For ZrRu (CsCl type), the pressure is varied until the volume per atom equals 16.63 Å³ within 0.04 Å³. All runs use PBEsol in VASP 6.6.1. Only the settings 0, 3, 6 and 12 GPa can be used for runs.

The first run is made at 0 GPa. Result: 16.88 Å³.

So far the result is too high. It is known that pressure lowers the volume per atom. The next setting was therefore 3 GPa, which gave 16.64 Å³. This result lies within the tolerance, so no further runs are needed. Total: two runs.